The question here is which of 9 crystals of two elements has a minimum direct gap of 4.21 eV, to within 0.10 eV. I calculated the minimum direct gap of the candidates one after another with rSCAN, using GPAW. The structures used here had been relaxed with PBE in advance. The following table lists the mean atomic mass, already known for every candidate.

```
candidate	structure	mean atomic mass (u)
CdTe	wurtzite	120.0
ZnS	zinc blende	48.7
ZrO2	P2_1/c	41.1
SnO2	P3_221	50.2
Si2Sn	C2/m	58.3
SiGe	Pmma	50.4
La2O3	P-3m1	65.2
RuGe	P2_13	86.8
SnO2	fluorite	50.2
```

The choice of candidates was guided by earlier results for crystals of two elements, in which a higher mean atomic mass was mostly accompanied by a smaller minimum direct gap.

I began with ZnS and found a minimum direct gap of 2.54 eV. The result lies below the target, which calls for a lower mean atomic mass. I took ZrO2, at 41.1 u, and its calculation gave 4.15 eV. This crystal is therefore the one I was looking for.